To locate the pressure giving a minimum optical phonon frequency of 296.14 cm⁻¹ (within 0.90 cm⁻¹) for ScTiN2 (P4/mmm), a series of PBEsol calculations was run in Quantum ESPRESSO 7.5. The grid of settings comprised 0, 5, 10 and 15 GPa only.

At 0 GPa, the initial calculation yielded 282.62 cm⁻¹. Since the result from the extreme setting used first was too low, all remaining candidates lay on one side of it. The run with 5 GPa followed and yielded 289.72 cm⁻¹.

A straight line through the last two runs reached the target at about 9.5 GPa. The nearest available setting was 10 GPa, which gave 295.73 cm⁻¹. This was within the tolerance, and the search ended.